We are looking for a crystal among 17 crystals of two elements with a maximum zone-centre phonon frequency without LO shift of 336.9 cm⁻¹, give or take 40.0 cm⁻¹. Each candidate is calculated in turn with PBE in VASP. Here is the mean nearest-neighbour distance of each candidate, taken from earlier calculations.

| candidate | structure | mean nearest-neighbour distance (Å) |
|---|---|---|
| Al3Ni2 | P-3m1 | 2.4443 |
| LuN | rock salt | 2.3762 |
| CoAg | Cmmm | 2.6617 |
| GaSb | wurtzite | 2.6880 |
| GeO2 | P3_221 | 1.7656 |
| MgC2 | I4/mmm | 1.5676 |
| TaNb2 | Fmmm | 2.8654 |
| TiC | P6_3mc | 2.0458 |
| HfGa | WC type | 2.9320 |
| TiB2 | P6/mmm | 1.9611 |
| SiO2 | P6_322 | 1.6196 |
| VN | rock salt | 2.0602 |
| PdPt2 | CdI2 type | 2.7905 |
| WMo | Cmme | 2.7440 |
| Ge3N4 | Fd-3m | 1.9446 |
| Pt2Rh | CdI2 type | 2.7433 |
| Si3Ge | R3m | 2.3798 |

To choose among the candidates, we lean on earlier results for crystals of two elements. In those, a larger mean nearest-neighbour distance mostly came with a lower maximum zone-centre phonon frequency without LO shift. The first candidate, Ge3N4, gives 794.9 cm⁻¹. That is too high, so we pick a crystal with a larger mean nearest-neighbour distance next: LuN, whose mean nearest-neighbour distance is 2.3762 Å. It gives 208.3 cm⁻¹. Since that falls short, we go for a smaller mean nearest-neighbour distance. VN, with a mean nearest-neighbour distance of 2.0602 Å, gives 362.6 cm⁻¹. VN meets the target with 362.6 cm⁻¹, close enough to 336.9 cm⁻¹. That took three runs.